**Tuning the density of SiGeN2O (P2_1) by biaxial strain in the (100) plane**

The aim is to find the biaxial strain in the (100) plane at which the density of SiGeN2O (P2_1) reaches 3.783 g/cm³, within 0.008 g/cm³. Calculations with PBEsol in VASP 6.6.1 are used to answer this. Calculations are available only at -1, 0, +1 and +2 %, so the question can be answered only for these settings.

The search begins at 0 %, where the result is 3.725 g/cm³. As the result is too low and stretching a crystal usually lowers its density, the search moves to -1 %. That run gives 3.779 g/cm³. In total two runs were needed, as this result falls within the tolerance.